This section looks for the biaxial strain in the (010) plane at which the volume per atom of Ni3Cu3Sn2 (Pm) is 13.38 Å³, within 0.04 Å³. All runs use r2SCAN in VASP 6.6.1. The accessible settings are limited to -2.4, -1.2, 0, +1.2 and +2.4 %, and no intermediate values can be run.

At 0 %, the first run gives 13.19 Å³. Because stretching a crystal usually gives it more volume, a value that is too low indicates which side to search next. The choice is +1.2 %, giving 13.37 Å³. The search is complete, since this value is within the tolerance.